This search looks among 12 crystals that contain molybdenum for one whose minimum direct gap equals 0.649 eV, within 0.040 eV. Candidates are calculated one after the other with LDA in GPAW. Before these calculations, the structures had been relaxed with a different method, rev-vdW-DF2. For all candidates, the mean atomic mass is available before the search begins. The values are as follows.

```json
[
  {"candidate": "Mo4Te7Se", "structure": "P3m1", "mean atomic mass (u)": 113},
  {"candidate": "MoBr2O2", "structure": "Cc", "mean atomic mass (u)": 58},
  {"candidate": "WMo3O12", "structure": "Pm", "mean atomic mass (u)": 41},
  {"candidate": "Mo4Te5SeS2", "structure": "Pm", "mean atomic mass (u)": 97},
  {"candidate": "WMoSe4", "structure": "Pmma", "mean atomic mass (u)": 99},
  {"candidate": "WMoSe4", "structure": "P-6m2", "mean atomic mass (u)": 99},
  {"candidate": "Mo2Te3Se", "structure": "P-6m2", "mean atomic mass (u)": 109},
  {"candidate": "Mo2Te3S", "structure": "P3m1", "mean atomic mass (u)": 101},
  {"candidate": "WMo3Te2Se6", "structure": "P3m1", "mean atomic mass (u)": 100},
  {"candidate": "WMo3S8", "structure": "Pmm2", "mean atomic mass (u)": 61},
  {"candidate": "WMo2S6", "structure": "P3m1", "mean atomic mass (u)": 63},
  {"candidate": "MoTeSe", "structure": "P6_3mc", "mean atomic mass (u)": 101}
]
```

In earlier results for crystals that contain molybdenum, the minimum direct gap mostly falls as the mean atomic mass rises, so that a higher mean atomic mass goes with a smaller minimum direct gap. The candidates are chosen accordingly.

1. The first calculation is for WMoSe4 (Pmma). Its minimum direct gap comes out as 1.094 eV.
2. Because the value is too high, the search turns to Mo4Te7Se, which has a higher mean atomic mass (113 u). The calculation gives 0.676 eV.

The search is complete after two runs, because this crystal matches the target within the tolerance.